Among 12 crystals that contain cobalt, a crystal is sought whose longitudinal speed of sound equals 6.415 km/s, within 0.060 km/s. Each candidate is calculated in turn with SevenNet-l3i5 in SevenNet 0.13.0. Known values of the mean atomic mass for all candidates appear in the table below.

```
candidate     structure  mean atomic mass (u)
MnCoNi6            Pmm2                  58.3
FeCoPt6            P4mm                 160.7
FeCo3        Cu3Au type                  58.2
TaNb2Co7Mo3         R3m                  82.1
MnFe2CoB2          Cmm2                  41.2
MnFe2Co5Pt4        Pmmm                 103.5
CoNiIrSi6          Imm2                  53.2
Zn2Fe3Co3C2        P4mm                  49.9
Al6Co            I4/mmm                  31.5
Co3Cu2             C2/m                  60.8
Mn3Fe9Co4          Pmmm                  56.4
CoPtSi         P6_3/mmc                  94.0
```

Earlier results for crystals that contain cobalt show that those with a higher mean atomic mass mostly have a lower longitudinal speed of sound, and this guides the choice.

1. The first candidate is CoNiIrSi6, with a calculated longitudinal speed of sound of 5.385 km/s.
2. Too low a result leads to Al6Co, a candidate with a lower mean atomic mass (31.5 u). The calculation gives 6.427 km/s.

In total two runs were needed to find the crystal that was looked for.